I look for the biaxial strain in the (110) plane that gives BAs (zinc blende) a mean nearest-neighbour distance of 2.072 Å, within 0.001 Å. Method: HSE06, run in VASP 6.6.1. Only -1, 0, +1 and +2 % can be computed, so I stay with those.

Starting point 0 %. Result: 2.066 Å. Current result: too low. Because stretching a crystal usually moves its atoms apart, the next setting is +2 %. It gives 2.078 Å. The last two points, joined by a straight line, put the target near +1.0 %. Closest available: +1 %. It gives 2.072 Å. This is close enough to 2.072 Å. The search ends after three runs.